## Finding a target maximum instantaneous d-shell moment among crystals that contain vanadium

The runs below search 9 crystals that contain vanadium for one whose maximum instantaneous d-shell moment is 2.75 μB, allowing 0.02 μB either way. Each run covers one candidate and uses PBEsol+DMFT in w2dynamics 1.1.5 on the bands of Quantum ESPRESSO 7.5. The crystal structures had been relaxed with r2SCAN before these calculations were made. The calculations assume a paramagnet at 600 K.

For each candidate, the maximum lasting d-shell moment is already known from previous calculations. These values are listed below.

| candidate | max. lasting moment of a d shell (μB) |
|---|---|
| V2Al (I4/mmm) | 0.278 |
| Ta2V2Si4AsP3 (I4mm) | 0.079 |
| VWO4 (Pmn2_1) | 1.862 |
| VGaO4 (Cmcm) | 0.000 |
| TaV3C4 (Pm-3m) | 0.135 |
| V3MoN4 (P-6m2) | 0.080 |
| HfV3Co4 (Im-3m) | 0.769 |
| Zr3VN4 (Pm-3m) | 2.506 |
| Ti3VS8 (Immm) | 0.833 |

Earlier results for crystals that contain vanadium show that those with a larger maximum lasting d-shell moment mostly have a larger maximum instantaneous d-shell moment. This guides the choice of candidates.

VWO4 is calculated first, with a result of 2.18 μB. Too low, so the next choice is Zr3VN4, whose maximum lasting d-shell moment is larger (2.506 μB). The result is 2.75 μB. This crystal meets the target of 2.75 μB, which ends the search.